# Finding the share of Mo replaced by W that gives MoS2 (single layer) a chosen ionisation energy

At which share of Mo replaced by W does the ionisation energy of MoS2 (single layer) come to 5.773 eV, within 0.010 eV? Calculations with PBE in GPAW answer this. The crystal structures were relaxed with PBEsol before these calculations. Runs are available only at the following settings: 0, 25, 50, 75 and 100 %.

A first run at 100 % yields 5.688 eV. A first run at the edge of the range gave too low a value. There is nothing further out to try, so the search moves inward to 50 %, which yields 5.841 eV.

From a straight line through the two latest results, the target should be reached at roughly 72 %. At 75 %, the nearest setting available, the result is 5.767 eV. With 5.767 eV at 75 %, the target of 5.773 eV is met, after three runs in total.